For GaAs (zinc blende), the share of Ga replaced by In was sought at which the density equalled 5.156 g/cm³ to within 0.020 g/cm³. All runs used CHGNet 0.3.0 in the chgnet package. Only the settings 0, 25, 50, 75 and 100 % were available for runs.

A first calculation at 25 % returned 5.101 g/cm³. This was too low. With only one run, the direction was not yet known, so a second run was made at 0 %. It gave 5.037 g/cm³. A linear estimate from the last two results put the target at about 46 %. The run was made at 50 %, the closest setting, and gave 5.203 g/cm³. The search was closed with no setting inside the tolerance. Results for 25 % and 50 %, which were neighbours in the available set, lay on either side of 5.156 g/cm³. 50 % gave the closer value, 5.203 g/cm³. A straight-line fit between them reached the target at approximately 38 %.

A complete log of the runs, in order of execution, follows.

| share replaced (%) | density (g/cm³) |
|---|---|
| 25 | 5.101 |
| 0 | 5.037 |
| 50 | 5.203 |